### The strain normal to the plane of ZnSe (zinc blende) as a function of biaxial strain in the (111) plane

For ZnSe (zinc blende), which biaxial strain in the (111) plane brings the strain normal to the plane to 1.37 %, give or take 0.20 %? We find out by running Stillinger-Weber in LAMMPS. Keep in mind that the runs are limited to -2, -1, +1 and +2 %.

The first run, at -2 %, gives 1.68 %. The current value is too high. From physics, a crystal that is stretched in a plane usually gets thinner across it, so the search moves on to +1 %. The result is -0.82 %. The target now lies between the results at -2 % and +1 %, so we try -1 %, which lies in between. It gives 0.83 %. The results for the neighbouring settings -2 % and -1 % bracket 1.37 %, but both fall outside the tolerance. The nearest is -2 %, at 1.68 %. If we interpolate in a straight line, the target sits at about -1.6 %.

Here are all of these runs together, in the order in which we did them.

| strain (%) | normal strain (%) |
|---|---|
| -2 | 1.68 |
| 1 | -0.82 |
| -1 | 0.83 |